# Share of Ga replaced by Al as a control parameter for the density of Nb3Ga3N8 (Pm)

This section determines which share of Ga replaced by Al brings the density of Nb3Ga3N8 (Pm) to 4.1 g/cm³ within 0.1 g/cm³, using PBE in VASP 6.6.1. Calculations are available only at 0, 33.3, 66.7 and 100 %.

The first run, at 0 %, gives 5.0 g/cm³. A value that is too high at the extreme setting of the range leaves only one direction open. The search continued with 66.7 % and obtained 4.4 g/cm³. The result approached the target but did not reach it. A further step to 100 % gives 4.1 g/cm³. The result is close enough to 4.1 g/cm³ to lie within the tolerance, so the search stops here.